I need the biaxial strain in the (001) plane at which SiGeO4 (P-42_1m) has a density of 5.231 g/cm³, with a tolerance of 0.010 g/cm³. To find it I ran SCAN calculations in VASP 6.6.1 at several settings. My runs are limited to -0.8, 0, +0.8 and +1.6 %.

Starting point: 0 %, with a result of 5.324 g/cm³. Status: the value is too high. From physics, stretching a crystal usually lowers its density. I therefore ran +1.6 % next, which returned 5.203 g/cm³.

Somewhere between 0 % and +1.6 % the result should pass the target. At +0.8 %, inside that range, I get 5.264 g/cm³. Conclusion: no available setting gives 5.231 g/cm³ within tolerance. The results for +0.8 % and +1.6 %, which sit next to each other, fall on either side of it. +1.6 % comes closest with 5.203 g/cm³. Interpolating linearly between the two, I expect the target at about +1.23 %.